The question is at which strain along [010] under uniaxial stress the volume per atom of Sc2GeTe3Se (Imm2) reaches 25.658 Å³, within 0.060 Å³. This can be answered with calculations using PET-OMAD-S+D3(BJ) in UPET. Of all the settings one might want, only -3, -1.5, 0, +1.5 and +3 % can actually be computed.

I started at 0 %, which gives 25.371 Å³. The value so far is too low. Since stretching a crystal usually gives it more volume, the next setting to try is +3 %, which gives 26.026 Å³. A straight line through the last two runs reaches the target at about +1.3 %. The nearest available setting is +1.5 %, which gives 25.697 Å³. That is within tolerance of the target, so the search stops here.

Below is a summary of the runs discussed so far, listed in the order they were done.

| strain (%) | volume per atom (Å³) |
|---|---|
| 0 | 25.371 |
| 3 | 26.026 |
| 1.5 | 25.697 |